Target: a minimum direct gap of 3.614 eV, within 0.100 eV, among 11 crystals that contain nitrogen. Each candidate is calculated in turn using PBE+D3(BJ) in GPAW 26.7.0. Structures come from an earlier relaxation with PBE. Each candidate's mean atomic mass is known in advance:

| candidate | structure | mean atomic mass (u) |
|---|---|---|
| AlGa5In2N8 | P3m1 | 45 |
| SiGeN2O | Cc | 29 |
| Ge3N4 | P6_3/m | 39 |
| MgSiN2 | Pna2_1 | 20 |
| Li6Br3N | Fm-3m | 30 |
| ZnSiN2 | R3m | 30 |
| Al2InN3 | P-3m1 | 35 |
| GaN | zinc blende | 42 |
| AgNO3 | R-3c | 34 |
| Ga5InN6 | R3 | 46 |
| Al2Ga3InN6 | P3m1 | 38 |

Earlier results suggest that, within crystals that contain nitrogen, the minimum direct gap is mostly smaller where the mean atomic mass is higher. This informs the next choice.

First comes AlGa5In2N8. Its minimum direct gap is 0.542 eV. The result falls short, so a lower mean atomic mass is tried: SiGeN2O, at 29 u, gives 3.638 eV. The result is close enough to the target, and the search among crystals stops here.